Finding the share of Ni replaced by Cu at which Mn2Ni5Pt (P4/mmm) has a desired lattice parameter c

This study addressed the share of Ni replaced by Cu required for a lattice parameter c of 7.204 Å in Mn2Ni5Pt (P4/mmm), within 0.003 Å. The lattice parameter c was calculated with CHGNet 0.3.0 using the chgnet package. Only the settings 0, 5, 10 and 20 % were available for the calculations.

At 20 %, the initial run resulted in 7.175 Å. With the first result too low at an end of the available range, all remaining candidates lay on a single side. 5 % was tried next and gave 7.220 Å. Drawing a straight line through the last two points gave an estimate of about 10.3 %. The nearest available setting was 10 %, which gave 7.203 Å. This met the target of 7.204 Å within the tolerance, completing the search after three runs.